For WSeS (single layer), which biaxial strain in its plane brings the maximum zone-centre phonon frequency without LO shift to 421.43 cm⁻¹, give or take 0.60 cm⁻¹? We find out by running PBEsol in VASP 6.6.1. In this set of calculations, runs are possible at -1.5, -0.75, 0, +0.75 and +1.5 % and nowhere in between.

At 0 %, the first result is 418.53 cm⁻¹.

This lies below the target. To see which way the value moves, we run at −1.5 % as well and get 424.37 cm⁻¹.

Drawing a straight line through the last two results, we expect the target at about −0.74 %. At −0.75 %, the nearest setting we can use, the result is 421.37 cm⁻¹.

This lands close enough to 421.43 cm⁻¹, and we stop.

For reference, every run from this section is collected in the following table, from first to last.

| strain (%) | max. phonon at Γ, no LO shift (cm⁻¹) |
|---|---|
| 0 | 418.53 |
| −1.5 | 424.37 |
| −0.75 | 421.37 |